# Finding the biaxial strain in the (001) plane that gives TiNbMoN3 (Amm2) the wanted in-plane stress

The goal is an in-plane stress of 5.5 GPa for TiNbMoN3 (Amm2), within 1.0 GPa. We change the biaxial strain in the (001) plane and calculate the in-plane stress with PET-OMat-S, using UPET 0.3.1. Pick the setting from this list: -1.6, -0.8, +0.8 and +1.6 %. Other values cannot be run.

At -1.6 %, the first run gives -12.2 GPa.

The value so far is too low. Since more stretching needs more tensile stress, we move to -0.8 %. It gives -6.0 GPa.

We draw a straight line through the last two results. It meets the target at about +0.68 %. We run at +0.8 %, the closest setting we have, and get 5.4 GPa.

This lies within the tolerance. The search took three runs.